### Which biaxial strain in the (001) plane sets the volume per atom of Al3In (I4/mmm) to a given value

Target: volume per atom of Al3In (I4/mmm) equal to 19.17 Å³ within 0.03 Å³, varying biaxial strain in the (001) plane. Method PET-OMat-S, code UPET. Only -2, -1, 0, +1 and +2 % can be run, and nothing in between.

Starting at 0 % gives 19.32 Å³. Current result: too high. Stretching a crystal usually gives it more volume, so the correction points one way, and -2 % is the next run. It gives 18.98 Å³.

Fitting a line through the last two results puts the target near -0.9 %. I ran the nearest setting, -1 %: 19.15 Å³. This meets the target within the tolerance. Total: three runs.